The aim was to find which of 9 crystals of space group C2/m had a formation energy of -2.18 eV/atom, within 0.08 eV/atom. The formation energy was calculated with MACE-MPA-0 in MACE, one candidate at a time. The mean nearest-neighbour distance of each candidate was known from earlier calculations and is listed in the table below.

| candidate | mean nearest-neighbour distance (Å) |
|---|---|
| La2Sc8AlInN12 | 2.19 |
| Cr3W4 | 2.61 |
| MnFe2CoNi2Pt2 | 2.62 |
| Mg5CuO6 | 2.11 |
| NbTe2 | 2.76 |
| Sc3Al2BN6 | 1.84 |
| TaNb4C5 | 2.24 |
| Sr4ScNbS8 | 2.61 |
| ZrHfCo4Si4 | 2.37 |

Earlier results for crystals of space group C2/m had shown that those with a larger mean nearest-neighbour distance mostly had a higher formation energy. This guided the choice of candidates. The search started with ZrHfCo4Si4, for which the result was -0.79 eV/atom. The result exceeded the target, and Mg5CuO6, whose mean nearest-neighbour distance was 2.11 Å, was chosen for its smaller mean nearest-neighbour distance. It gave -2.42 eV/atom. From the last two results, a straight line gave a mean nearest-neighbour distance of roughly 2.15 Å for the target. La2Sc8AlInN12, with 2.19 Å, was nearest among those left and gave -1.48 eV/atom. The search ended without a match. From the results so far and the rule that guided the search, the wanted crystal was expected to have a mean nearest-neighbour distance between 2.11 Å and 2.19 Å, but none of the untried candidates fell in that range. The closest result was that of Mg5CuO6, at -2.42 eV/atom.